For SrCl2 (fluorite), which pressure gives a longitudinal speed of sound of 4.48 km/s, to within 0.01 km/s? Calculations with PBEsol, run in Quantum ESPRESSO, will tell us. The runs are restricted to 0, 0.5, 1 and 1.5 GPa, and no other settings can be used.

Starting at 1 GPa, we obtain 4.41 km/s. Since the value is too low and one run cannot indicate the direction, we try 0 GPa next. This gives 4.27 km/s. From a straight line through the two most recent points, the target lies near 1.50 GPa. At 1.5 GPa, the nearest available setting, the result is 4.48 km/s. This is within the tolerance, so the search stops here.